Candidates from crystals of two elements with a prescribed c-axis Drude plasma energy

This section describes a search among 14 crystals of two elements for a c-axis Drude plasma energy of 4.159 eV (tolerance 0.200 eV). Candidates were calculated sequentially with r2SCAN in the unnamed plane-wave code. Earlier calculations provide the Fermi velocity for every candidate. These values are collected in the following table.

| candidate | mean Fermi velocity (×10⁵ m/s) |
|---|---|
| ZrS (NiAs type) | 3.868 |
| Cu3Pt (I4/mmm) | 7.762 |
| NbPd3 (I4/mmm) | 4.764 |
| VMo2 (I4/mmm) | 7.114 |
| RuMo2 (I4/mmm) | 4.313 |
| NbMo3 (P4/mmm) | 7.446 |
| Cu2Pt (I4/mmm) | 8.450 |
| Cu2Ru (CdI2 type) | 4.531 |
| TaNi2 (I4/mmm) | 4.538 |
| Nb2V (I4/mmm) | 3.984 |
| AgO (P4_2/mmc) | 3.577 |
| Pt2Sn (I4/mmm) | 10.907 |
| LiHf2 (I4/mmm) | 4.086 |
| Al2Pt (CdI2 type) | 7.566 |

Previous results for crystals of two elements show a general tendency for the c-axis Drude plasma energy to be higher when the Fermi velocity is higher, and candidates were chosen with this in mind.

Starting with Al2Pt, the calculated c-axis Drude plasma energy is 7.206 eV. Since the result is too high, a candidate with a lower Fermi velocity was selected, namely AgO (3.577 ×10⁵ m/s), which gives 4.045 eV. This is the crystal sought, identified after two runs.